# Selection by mean nearest-neighbour distance among crystals of space group Pbcm

The task is to find which of 10 crystals of space group Pbcm has a mean nearest-neighbour distance of 1.702 Å, within 0.020 Å. The mean nearest-neighbour distance is calculated for one candidate at a time with PBEsol in the unnamed plane-wave code. The mean atomic mass of each candidate, known beforehand, is given in the table below.

```
candidate  mean atomic mass (u)
NbTlO3                     69.1
ZnSiO3                     28.3
KCSN                       24.3
Lu3Si5N9O                  44.9
TlBiO3                     92.3
TaTlO3                     86.7
Y3Si5N9O                   30.5
TaNbN2                     75.5
Al3Si5N9O                  20.2
VTlO3                      60.7
```

In earlier work on crystals of space group Pbcm, crystals with a higher mean atomic mass have mostly shown a larger mean nearest-neighbour distance. The next candidate is chosen with this in mind. The search began with Lu3Si5N9O. Its mean nearest-neighbour distance came out as 1.806 Å. Too high. Following the rule of thumb, ZnSiO3 was chosen next for its lower mean atomic mass of 28.3 u, and it gave 1.689 Å. The result matches the target of 1.702 Å, so this is the crystal that was looked for. The search took two runs.